### Setting the transverse strain of BaHg2As2 (I4/mmm) by strain along [110] under uniaxial stress

We want the strain along [110] under uniaxial stress at which BaHg2As2 (I4/mmm) has a transverse strain of -0.730 %, give or take 0.080 %. I used PBEsol in VASP to find it. At the moment the only settings I can compute are -2.4, -1.2, +1.2 and +2.4 %.

I started at -2.4 %. That gives 0.775 %.

The current value is too high. The relevant fact here is that a crystal that is stretched in one direction usually shrinks across it. Following it, the next setting is -1.2 %. That run gives 0.387 %.

From the last two runs, a linear estimate gives about +2.3 %. The closest available choice is +2.4 %. The result there is -0.746 %.

This one is within the tolerance. The search is finished.